The task is to find the biaxial strain in the (001) plane at which the strain normal to the plane of Ta5NbSb2 (P-4m2) reaches 0.6 %, within 0.1 %. Calculations with r2SCAN in VASP 6.6.1 answer it. Settings are fixed in advance. They are -2, -1, +1 and +2 %, and runs are possible at these only.

The first run is at -2 %. It gives 1.2 %.

The value so far is too high. It is known that a crystal that is stretched in a plane usually gets thinner across it. The next setting is therefore -1 %. It gives 0.6 %.

The result meets the target of 0.6 % within the tolerance. The search stops after two runs.